We want the density of PbSbAsO6 (P312) to come to 6.48 g/cm³, give or take 0.01 g/cm³, and we look for the biaxial strain in the (0001) plane that does this. Each run is a WC calculation in SIESTA 5.4.2. Keep in mind that runs are possible only at -1, 0, +1 and +2 %.

The starting run at +1 % comes out at 6.53 g/cm³. The current value is too high, and since stretching a crystal usually lowers its density, we choose +2 % for the next run. It yields 6.48 g/cm³. Since this lies within the tolerance, we stop here.